Target: minimum direct gap = 2.53 eV ± 0.10 eV. Candidates: 11 crystals of four elements. Method: revPBE in GPAW, one candidate per run. For each candidate, the mean nearest-neighbour distance is available from earlier calculations. The values are these:

| candidate | mean nearest-neighbour distance (Å) |
|---|---|
| Li2TaPO6 (R3) | 1.82 |
| LuAlGa2O6 (R3) | 1.98 |
| YSc2InN4 (P4mm) | 2.25 |
| K2NaYF6 (Fm-3m) | 2.40 |
| Sr2TiPbO6 (Fm-3m) | 2.18 |
| SrHfAl2O6 (P4/mmm) | 2.01 |
| BaHfAl2O6 (P4/mmm) | 2.03 |
| Ga5InAsP5 (P3m1) | 2.43 |
| ScAlGaN3 (I4mm) | 2.06 |
| YAlGaN3 (Imm2) | 2.12 |
| CaHfAl2O6 (P4/mmm) | 2.00 |

The choice is guided by earlier results for crystals of four elements, in which a larger mean nearest-neighbour distance was mostly accompanied by a smaller minimum direct gap.

1. Starting with Sr2TiPbO6, the calculated minimum direct gap is 1.70 eV.
2. The result falls short of the target. The next candidate has a smaller mean nearest-neighbour distance: ScAlGaN3 (2.06 Å), giving 0.93 eV.
3. The result for ScAlGaN3 moved away from the target, contrary to the rule of thumb, so the mean nearest-neighbour distance does not determine the outcome alone. The search continues. Since the value lies below the target, Li2TaPO6 is chosen for its smaller mean nearest-neighbour distance of 1.82 Å. It yields 3.78 eV.
4. A linear estimate gives about 1.93 Å for the mean nearest-neighbour distance required. Among the candidates not yet calculated, LuAlGa2O6 is closest at 1.98 Å. Its result is 3.17 eV.
5. Too high. Next: BaHfAl2O6, with a larger mean nearest-neighbour distance (2.03 Å). Result: 2.52 eV.

This is the crystal sought. The search is complete after five runs.